**A target Young's modulus among crystals of space group P31m that contain phosphorus**

Among 13 crystals of space group P31m that contain phosphorus, the task is to find a crystal whose Young's modulus is 61 GPa to within 7 GPa. The Young's modulus is calculated with PBE, in the unnamed plane-wave code, candidate by candidate. The table sets out the formation energy of every candidate, as known from earlier calculations.

```json
[
  {"candidate": "Ga6PN5", "formation energy (eV/atom)": -0.34},
  {"candidate": "Al6As5P", "formation energy (eV/atom)": -0.51},
  {"candidate": "Al6Sb3AsP2", "formation energy (eV/atom)": -0.31},
  {"candidate": "In6Sb2AsP3", "formation energy (eV/atom)": -0.15},
  {"candidate": "Ga2InB3P3N3", "formation energy (eV/atom)": -0.30},
  {"candidate": "AlGa2In3As3P3", "formation energy (eV/atom)": -0.28},
  {"candidate": "Al3In3SbAs2P3", "formation energy (eV/atom)": -0.28},
  {"candidate": "GaIn5P6", "formation energy (eV/atom)": -0.26},
  {"candidate": "B6P5N", "formation energy (eV/atom)": -0.37},
  {"candidate": "Al3In3SbAs3P2", "formation energy (eV/atom)": -0.31},
  {"candidate": "Al6Sb3As2P", "formation energy (eV/atom)": -0.30},
  {"candidate": "In6SbAs2P3", "formation energy (eV/atom)": -0.19},
  {"candidate": "Ga6As3PN2", "formation energy (eV/atom)": -0.17}
]
```

For crystals of space group P31m that contain phosphorus, earlier data link a higher formation energy to a lower Young's modulus in most cases, and this steers the selection. A first calculation, for Ga6PN5, gives 220 GPa. That is too high. The next candidate has a higher formation energy: In6SbAs2P3 (−0.19 eV/atom), which gives 65 GPa. This crystal is the one sought, and the search ends.